Locating the biaxial strain in the (001) plane that yields a desired density for CuBiS2 (Pnma)

At which biaxial strain in the (001) plane does the density of CuBiS2 (Pnma) reach 6.077 g/cm³, within 0.008 g/cm³? We answer this with PBE calculations in Quantum ESPRESSO 7.5. The accessible settings are restricted to 0, +1.2, +2.4 and +3.6 %.

The search begins at +3.6 %, with a result of 6.054 g/cm³. +2.4 % is chosen next because the value is too low and stretching a crystal usually lowers its density. This run gives 6.096 g/cm³. No available setting meets the tolerance. The target 6.077 g/cm³ falls between the results for +2.4 % and +3.6 %, of which +2.4 % comes closest at 6.096 g/cm³, and a straight line between them reaches the target near +2.9 %.